Calculations with LDA in the unnamed code were made to find at which isotropic strain the pressure of InSb (zinc blende) would come to −2.5 GPa, with a tolerance of 0.2 GPa. No settings other than -2.5, -2, -1.5, -1, -0.5, +0.5, +1, +1.5, +2, +2.5 and +3 % could be used for the runs.

The first run, at −2.5 %, gave 4.2 GPa. So far the result had been too high. It is known that compressing the lattice raises the pressure. The search therefore moved to −0.5 %, and this gave 0.7 GPa. By a linear estimate through the last two points, the target lay at about +1.33 %. At +1.5 %, the nearest setting that could be used, the result was −1.9 GPa. A linear estimate from the last two runs placed the target near +1.96 %. The run was made at the nearest available setting, +2 %, and gave −2.4 GPa. Since the value was within the tolerance, the search concluded, having required four runs in all.